Using CHGNet 0.3.0 in the chgnet package, we search for the biaxial strain in the (111) plane that gives Ge7C (P-43m) a volume per atom of 20.28 Å³, within 0.02 Å³. At settings other than -1.6, -0.8, 0, +0.8 and +1.6 %, no runs could be done.

The first run, at 0 %, gives 20.22 Å³. Up to this point the value was too low. It is known that stretching a crystal usually gives it more volume, so the search moved to +0.8 % and obtained 20.28 Å³. This is within the tolerance, so the search ended after two runs.